For ZrHfPb2O6 (I4mm), we seek the biaxial strain in the (110) plane at which the in-plane stress equals −2.6 GPa within 0.5 GPa, using PET-OMat-S calculations in UPET 0.3.1. For reference, the available settings are -2, -1, +1 and +2 %, and no others.

A first run is made at +1 %. The result is 2.1 GPa. So far the result is too high, and more stretching needs more tensile stress. The search therefore continues with −1 %, and the value becomes −2.6 GPa. This lies within the tolerance, so the search ends after two runs.